We look for a bulk modulus of 274.43 GPa, within 6.00 GPa, among 11 crystals that contain niobium. The bulk modulus is calculated with PET-OMAD-S in UPET, one candidate at a time.

From earlier calculations, each candidate has a known formation energy. The table collects them.

```
candidate	formation energy (eV/atom)
TaNb2CN2 (Pm)	-0.96
HfNb3Si4 (Pm)	-0.74
TiNbAl4CuRu (P-4m2)	-0.31
HfNb2 (P-3m1)	0.08
Nb3V3CN5 (Cm)	-1.14
TiTaNb2C2 (P3m1)	-0.62
TiTaNbAl5 (P4/mmm)	-0.31
Nb2SiC (Pmc2_1)	-0.26
NbPtSi2 (Pmmm)	-0.61
Ti2TaNbN4 (R3m)	-1.56
ZrTi2NbSi8 (Pm)	-0.65
```

Among crystals that contain niobium, a higher formation energy mostly goes with a lower bulk modulus, according to earlier results. That helps us pick the next candidate.

We begin with TiNbAl4CuRu and get 134.24 GPa. The result is too low. We move to a lower formation energy and take Nb3V3CN5 (-1.14 eV/atom). It gives 306.35 GPa. A straight line through the last two results puts the target at a formation energy of about -0.99 eV/atom. Of the crystals left, TaNb2CN2 comes nearest, at -0.96 eV/atom. It gives 278.29 GPa. The search is over after three runs: this crystal is the one we were looking for.